My aim was to find the biaxial strain in the (110) plane for which the phonon-limited electron mobility at 300 K of ZnSe (zinc blende) comes to 805.3 cm²/(V s) with an accuracy of 4.0 cm²/(V s). I did this with PBEsol in Quantum ESPRESSO 7.5. For the mobility, the bands were fitted to HSE06 in VASP, and the electron–phonon couplings come from a GGA in Quantum ESPRESSO. My calculations are limited to the settings 0, +1, +2 and +3 %.

The first calculation was at +3 %, and the result was 716.5 cm²/(V s). Since I had started at one end of the range and the result was too low, I could only move in one direction. I chose +2 % next, and it gave 742.1 cm²/(V s). The straight line through the two most recent points meets the target at about −0.5 %, so I chose 0 % as the nearest possible setting. This gave 802.6 cm²/(V s). Since this lies within the tolerance, I took it as the final result and stopped.